The question was which pressure brings the Fermi velocity of LiZnAuSn (F-43m) to 11.066 ×10⁵ m/s, give or take 0.005 ×10⁵ m/s. I answered it with LDA runs in SIESTA. We can only run it at 0, 1.5, 3, 4.5 and 6 GPa.

The starting point was 4.5 GPa, which gave 11.056 ×10⁵ m/s. The value was too low. With one point I didn't know the direction, so I tried 6 GPa. That gave 11.068 ×10⁵ m/s. This lies within the tolerance of the target. The search took two runs.